## Looking through films that contain mercury for a target value of electron affinity

Question: which of 11 films that contain mercury has an electron affinity of 3.6 eV, within 0.1 eV? The electron affinity is calculated for one candidate at a time, with HSE06@PBE in GPAW 26.7.0. Geometries come from an earlier relaxation with PBE.

Earlier calculations give the band gap of each candidate:

| candidate | crystal structure | film | band gap (eV) |
|---|---|---|---|
| Zn2Cd2Hg2Te3S3(010) | – | 9 Å, S at the surface | 1.24 |
| Hg3TeS2(110) | – | 7 Å, S at the surface | 0.75 |
| ZnHgS2(11-20) | P3m1 | 8.0 Å | 2.38 |
| Zn3CdHg2Se6(010) | Cm | 12.7 Å | 1.63 |
| ZnCdHgS3(010) | Cm | 8.1 Å | 2.35 |
| ZnCdHgTe3(010) | – | 9 Å, Te at the surface | 1.72 |
| Zn2CdHgS4(11-20) | P3m1 | 4.0 Å | 3.16 |
| MgHgS2(11-20) | R3m | 4.1 Å | 3.51 |
| Cd2HgTe3(100) | I-4m2 | 4.7 Å | 2.19 |
| Zn3HgS4(010) | Cm | 7.9 Å | 2.92 |
| HgTe(110) | – | 7 Å, Te at the surface | 1.30 |

Earlier results for films that contain mercury show that those with a larger band gap mostly have a smaller electron affinity. This guides the choice.

1. Starting with MgHgS2(11-20), the electron affinity comes out at 3.4 eV.
2. To bring the value up, Zn2CdHgS4(11-20) is chosen (band gap 3.16 eV, smaller). Result: 3.6 eV.

Close enough to 3.6 eV, so this crystal is the answer. Stopped after two runs.